Selecting from sheets that contain bismuth by effective electron mass

Calculations with GLLB-SC in GPAW, done for one candidate at a time, are used to find which of 8 sheets that contain bismuth has an effective electron mass of 0.14 mₑ, within 0.01 mₑ. Structural relaxation preceded the calculations and was done with PBEsol. Known values of band gap, from earlier calculations, are collected in the table below for all candidates.

```
candidate	band gap (eV)
BiSb3Se6	1.22
Bi2Sb2Te2SeS3	1.57
LiBiBr4	4.36
GeSnBi4S8	1.32
BiSb3S6	1.50
GeSnBi4Te8	1.17
BiSb3Te6	1.40
GeSnBi4Se8	1.03
```

Earlier results for sheets that contain bismuth show that those with a larger band gap mostly also have a larger effective electron mass. This guides the choice of candidates.

First comes Bi2Sb2Te2SeS3, whose effective electron mass comes out as 0.19 mₑ. This is too high, so a crystal with a smaller band gap comes next: GeSnBi4Se8, whose band gap is 1.03 eV. It gives 0.14 mₑ. Since the result falls within the tolerance of the target, this crystal is the answer and the search ends.